For ScAl3 (Cu3Au type), the pressure is varied until the volume per atom equals 16.1 Å³ within 0.1 Å³. Each run is a PBEsol calculation in the unnamed code. The accessible settings are limited to 0, 2.5, 5 and 10 GPa.

Run 1 at 2.5 GPa: 16.4 Å³. Pressure lowers the volume per atom. With the value too high, this points to 5 GPa as the next setting. Result: 16.1 Å³. The target of 16.1 Å³ is met within tolerance, and the search stops here.